The pressure at which the mean nearest-neighbour distance of Mg3Zn4CdO8 (Pm) reaches 1.95 Å, within 0.01 Å, was sought by calculations at the PBE level with VASP 6.6.1. The accessible settings are restricted to 0, 3, 6 and 12 GPa, and no runs are possible at any other value.

Initially, 0 GPa was used, and 2.00 Å was obtained. So far the result is too high. It is known that pressure usually brings the atoms closer together. Accordingly, 3 GPa is chosen as the next setting, and 1.98 Å is obtained. Drawing a straight line through the last two points yields about 7.5 GPa for the target. The next run was therefore performed at 6 GPa, giving 1.97 Å. A linear estimate from the two most recent runs gives about 12.0 GPa. Since 12 GPa is the nearest available setting, it was used. The result was 1.95 Å. This lies within the tolerance, and the search is ended.